Goal: a volume per atom of 13.94 Å³ for SiO2 (P6_222), within 0.03 Å³, by adjusting the biaxial strain in the (11-20) plane. All runs use PET-MAD-S 1.6 in UPET. Calculations can be run at -2, -1, 0, +1 and +2 %, but not at values in between or beyond these.

The first run, at 0 %, gives 13.67 Å³. The value so far is too low. Since stretching a crystal usually gives it more volume, I moved to +1 %, which gave 13.81 Å³. The straight line through the last two results crosses the target at about +1.9 %. At the nearest setting, +2 %, I get 13.94 Å³. The search is complete after three runs, as the result falls within the tolerance.